The task is to find a share of S replaced by P for ZnS (wurtzite). At that share of S replaced by P, the lattice parameter c should be 6.327 Å, within 0.005 Å. Calculations with MACE-MPA-0 in MACE 0.3.16 answer this. The settings at which a calculation may be performed are restricted to 0, 5.56, 12.5 and 25 %.

A first calculation at 0 % gives 6.311 Å. The first value was too low. It came from a setting at the end of the range. Every other setting lies on the same side. We try 12.5 % and get 6.342 Å. A straight line through the last two runs reaches the target at about 6.5 %. The nearest available setting is 5.56 %. It gives 6.324 Å. The value is close enough to the target. No further runs are needed.